Searching crystals of space group P3m1 for a target minimum optical phonon frequency

This search covers 8 crystals of space group P3m1. The goal is a minimum optical phonon frequency of 57.23 cm⁻¹ within 1.00 cm⁻¹, and we calculate candidates one at a time using PET-OMat-S+D3(BJ) in UPET. Below is the bulk modulus of each candidate, as found in earlier calculations.

```
candidate   bulk modulus (GPa)
Mo4Te4Se3S                  53
LuY2Ni3Sb3                 106
ZnCdSe2                     55
Ga5InSb6                    48
Ga5InP6                     77
Ga5InAs6                    63
LuCuIN                      80
ZrVSnS6                     40
```

Earlier results for crystals of space group P3m1 show that those with a higher bulk modulus mostly have a higher minimum optical phonon frequency, which helps choose where to look next. To start, we calculate ZrVSnS6 and get 27.73 cm⁻¹. That is too low, so a crystal with a higher bulk modulus is next: Ga5InAs6, whose bulk modulus is 63 GPa. It gives 31.48 cm⁻¹. Too low a value calls for a higher bulk modulus. The candidate LuCuIN, with 80 GPa, is calculated next and gives 57.83 cm⁻¹. This crystal meets the requirement, which finishes the search after three runs.